The aim here is to find the share of Te replaced by Se at which the density of CdTe (wurtzite) reaches 5.63 g/cm³ within 0.01 g/cm³, using PBEsol calculations in SIESTA 5.4.2. Runs are available at 0, 25, 62.5, 87.5 and 100 % and at no other settings, which means the setting in question can only be one of these.

The first run, at 87.5 %, gives 5.57 g/cm³. This is too low, and since one run alone does not show which way to go, a second run is made at 62.5 %, giving 5.63 g/cm³. That is close enough to 5.63 g/cm³ to fall within the tolerance, and no further runs were needed.